For GaAs (zinc blende), the biaxial strain in the (111) plane is sought at which the volume per atom equals 21.71 Å³ within 0.08 Å³. All runs use PBEsol in Quantum ESPRESSO 7.5. Of all possible settings, only -4.5, -3, -1.5 and 0 % are covered by calculations.

The first run, at 0 %, gives 22.72 Å³. It is known that stretching a crystal usually gives it more volume. With the current value too high, the next run uses -1.5 % and yields 22.17 Å³. On a straight line through the previous two results the target falls at about -2.8 %. Running at -3 %, the nearest setting, gives 21.67 Å³. That result meets the target of 21.71 Å³ within the tolerance, so no further runs are needed.